### Determination of the strain along [001] under uniaxial stress at which Hf4Si2GeSnO16 (P-4m2) attains a specified uniaxial stress

Calculations with MACE-MPA-0 in MACE are carried out at several values of the strain along [001] under uniaxial stress until the uniaxial stress of Hf4Si2GeSnO16 (P-4m2) lies within 0.5 GPa of -2.5 GPa. The settings open to calculation are restricted to -1.6, -0.8, +0.8 and +1.6 %.

The initial run is made at +1.6 % and gives 4.7 GPa.

It is known that more stretching needs more tensile stress. With the current value too high, the appropriate next setting is therefore +0.8 %, giving 2.5 GPa.

A straight line through the last two runs reaches the target at about -1.02 %. The nearest available setting, -0.8 %, gives -2.7 GPa.

That result lies within the tolerance, and the search is complete.